## Which strain along [010] under uniaxial stress gives Mg3ZnO4 (Cmmm) the wanted minimum optical phonon frequency

For Mg3ZnO4 (Cmmm), we look for the strain along [010] under uniaxial stress at which the minimum optical phonon frequency equals 143.9 cm⁻¹ to within 0.7 cm⁻¹. Each run uses PBE in VASP. We can run the calculation at -2.4, -1.6, -0.8 and 0 %, but not at any other setting.

A first run at 0 % yields 151.7 cm⁻¹. Run one was made at the edge of the available settings. Its value was too high, which leaves settings on one side only. Setting -1.6 % comes next and gives 143.4 cm⁻¹.

With this, the target is met and the search is complete. Exactly 143.9 cm⁻¹ would occur at about -1.504 %, interpolated between the runs.